Goal: a density of 5.903 g/cm³ (tolerance 0.020 g/cm³) for CdCu2SnSe4 (I-42m), by adjusting the pressure. Method: PBEsol in GPAW. Only the settings 0, 1, 2 and 4 GPa are open to me for calculations.

I began with a run at 4 GPa, which gave 6.149 g/cm³.

The value so far is too high. Since pressure raises the density, I moved to 1 GPa, which gave 5.907 g/cm³. The result lies within the tolerance of the target, so no further runs are needed.